In this exercise, we search 12 crystals of space group I-4m2 for one with a maximum zone-centre phonon frequency without LO shift of 465 cm⁻¹, to within 10 cm⁻¹. Each candidate is calculated separately with PET-OMAD-S+D3(BJ) in UPET 0.3.1.

For each candidate, the bulk modulus is known from earlier calculations, as shown in the table.

| candidate | bulk modulus (GPa) |
|---|---|
| MgZn2SeS2 | 69.1 |
| YSc2InN4 | 186.7 |
| Ga4InP5 | 81.2 |
| Mg4CdS5 | 60.5 |
| Al2BSb2As | 71.9 |
| Mg5Te3Se2 | 42.8 |
| Al2GaSb2As | 59.5 |
| Al5SbAs2P2 | 74.0 |
| Zn2BeSeS2 | 81.6 |
| Ga4InSb3As2 | 56.4 |
| Ga4InN5 | 176.0 |
| Al2BSbAs2 | 77.2 |

Among crystals of space group I-4m2, earlier results show the maximum zone-centre phonon frequency without LO shift mostly rising with the bulk modulus: a higher bulk modulus usually means a higher maximum zone-centre phonon frequency without LO shift. This guides the search.

1. Starting with Zn2BeSeS2, we get a maximum zone-centre phonon frequency without LO shift of 559 cm⁻¹.
2. Since we are above the target, we move to a lower bulk modulus and try Mg5Te3Se2, with a bulk modulus of 42.8 GPa. This gives 304 cm⁻¹.
3. A linear estimate gives a bulk modulus of about 67.3 GPa for the target. The nearest remaining candidate is MgZn2SeS2 (69.1 GPa), which gives 376 cm⁻¹.
4. The result is below the target. We therefore pick a crystal with a higher bulk modulus, Ga4InP5 (81.2 GPa), and get 378 cm⁻¹.

The search ends here without a hit. The rule that guided it, combined with what we computed, points to a bulk modulus somewhere from 81.2 GPa to 81.6 GPa. There is no untried candidate in that interval, so we stop. For the record, the closest result was the one for Ga4InP5, at 378 cm⁻¹.